Finding a chosen electron affinity among films that contain aluminium

Among 10 films that contain aluminium, one is wanted with an electron affinity of 4.0 eV, give or take 0.1 eV. The electron affinity comes from HSE06 calculations in VASP, run for one candidate at a time. The structures used here come from an earlier relaxation with r2SCAN. From earlier calculations, the candidates have the following values of band gap.

```
candidate         crystal structure    film  band gap (eV)
ScAl5N6(010)                   C2/m  13.2 Å           2.05
AlBN2(010)                   Pmc2_1  10.1 Å           3.32
Al4Sb3As(11-20)                 R3m   6.4 Å           0.73
Al5SbAs3P(11-20)                R3m   8.1 Å           1.60
Sc2AlIn3N6(010)                C2/m   9.6 Å           1.25
AlIn2P2N(11-20)                P3m1   5.8 Å           1.50
Al5As3P2(11-20)                 R3m   7.9 Å           1.94
AlGa3InP5(11-20)                R3m   5.9 Å           1.19
Al3BiSbAs(11-20)               P3m1   6.4 Å           0.64
Al3SbAs2(11-20)                P3m1  10.3 Å           1.24
```

The choice here is guided by earlier results for films that contain aluminium, where a larger band gap has mostly come with a smaller electron affinity.

The first candidate is Al3SbAs2(11-20), and its electron affinity comes out as 4.2 eV. That is too high, so the next candidate has a larger band gap: AlIn2P2N(11-20), with 1.50 eV. It gives 4.2 eV. That is above the target. Next comes Al5SbAs3P(11-20), with a larger band gap of 1.60 eV, and it gives 4.0 eV. This crystal is within the tolerance, and the search is complete.